The target is a mean nearest-neighbour distance of 2.255 Å for HfMoN2 (P-6m2), within 0.002 Å, and the setting to find is the biaxial strain in the (11-20) plane. The runs used PET-OMat-S in UPET. The available settings for runs are -1.2, 0, +1.2 and +2.4 %, and no others.

Starting at 0 % gives 2.234 Å. The value so far is too low. Since stretching a crystal usually moves its atoms apart, the next run was +2.4 %, which gave 2.256 Å. This meets the target of 2.255 Å within the tolerance, and the search stops after two runs.